# Finding the right biaxial strain in the (100) plane for a chosen volume per atom in NbInPb2O6 (Amm2)

The goal is a volume per atom of 14.7 Å³ for NbInPb2O6 (Amm2), give or take 0.1 Å³. The question is what biaxial strain in the (100) plane gets there. We use PBE calculations in VASP to find out. Runs were possible at a fixed set of settings only. These were -2, -1, 0, +1 and +2 %.

At 0 %, the calculation gives 15.1 Å³.
The current value is too high. Here the physics helps, since stretching a crystal usually gives it more volume. The next setting is therefore −1 %. It gives 14.9 Å³.
Draw a straight line through the last two points. It reaches the target near −2.0 %. At −2 %, the nearest option, the result is 14.7 Å³.
This is close enough to the target of 14.7 Å³. The search stops after three runs.